The task: find the biaxial strain in the (001) plane at which Zn2CoAg (P4/mmm) has a strain normal to the plane of 1.814 %, to within 0.200 %. We compute with PBE in VASP. Runs are possible at -1, -0.5, +0.5 and +1 %, and at no other setting.

At -0.5 %, the first calculation yields 0.897 %. The current result is too low. We use the fact that a crystal that is stretched in a plane usually gets thinner across it and choose -1 % as the next setting. This run gives 1.867 %. This matches the target 1.814 % within the tolerance, so no further run is needed. The search uses two runs.